In this protocol the biaxial strain in the (001) plane is varied until the strain normal to the plane of Mg2Cd6Se5S3 (Cm), calculated with r2SCAN in VASP, matches 2.32 % within 0.20 %. The setup permits computations at -2, -1, +1 and +2 %, and no further settings are included in the series.

The search opens with a run at +2 %, which gives −2.34 %.
As the current result is too low and a crystal that is stretched in a plane usually gets thinner across it, the search continues on the side this indicates, with −1 %. That run gives 1.15 %.
A straight line through the last two runs reaches the target at about −2.0 %. The nearest available setting is −2 %, and there the calculation gives 2.29 %.
That is close enough to the target, so the search stops at this point, having taken three runs.

For reference, all runs are summarized below in the order in which they were made.

```
strain (%)	normal strain (%)
2	-2.34
-1	1.15
-2	2.29
```